One candidate at a time, PBE+D3 calculations in CP2K give the shear modulus of 10 crystals that contain tin, until one reaches 37 GPa within 2 GPa.

The table lists the formation energy of the candidates, taken from earlier calculations.

```
candidate,structure,formation energy (eV/atom)
GeSn3C2,Imm2,0.786
SnS2,P6_3mc,-0.426
ZnSnSeC,I2_12_12_1,0.260
Sn2TeSeS2,P3m1,-0.276
GaGeSn2,Cm,0.070
SnS2,I-42d,-0.347
SnPbCl6,R3,-1.104
Ge9Sn,Imm2,0.022
SiSnC2,P6_3mc,0.466
SnS2,CdI2 type,-0.427
```

Among crystals that contain tin, a higher formation energy has mostly gone with a higher shear modulus in earlier results. The search uses this as a guide.

We start with GeSn3C2, which gives 55 GPa. Too high, so we move to a lower formation energy: ZnSnSeC, with 0.260 eV/atom, gives 37 GPa. With the target of 37 GPa met within tolerance, this crystal ends the search. In total, two runs were made.